### Screening crystals of two elements for a desired minimum direct gap

Which of 10 crystals of two elements has a minimum direct gap of 4.03 eV, within a tolerance of 0.20 eV? To answer this, the minimum direct gap of individual candidates is calculated in turn with WC in ABINIT 10.8.3. Prior to these calculations, the crystal structures were relaxed with LDA.

Values of the mean atomic mass, available beforehand for every candidate, are collected in the table below.

```
candidate	structure	mean atomic mass (u)
AlN	wurtzite	20.49
GaP	wurtzite	50.35
GaP	R-3m	50.35
ZrO2	I4_1/amd	41.07
AlN	Pa-3	20.49
AlN	NiAs type	20.49
HfO2	rutile	70.16
GaP	zinc blende	50.35
SiO2	rutile	20.03
ZrO2	rutile	41.07
```

Earlier results for crystals of two elements show that those with a higher mean atomic mass mostly have a smaller minimum direct gap. This tendency guides the choice of candidates here.

As the first candidate, AlN (wurtzite) is calculated, yielding a minimum direct gap of 4.27 eV. To lower the result, a candidate with a higher mean atomic mass is selected, namely ZrO2 (I4_1/amd) (41.07 u). It yields 4.16 eV. As this value is within the tolerance of the target, the search is concluded, and this crystal is the one sought.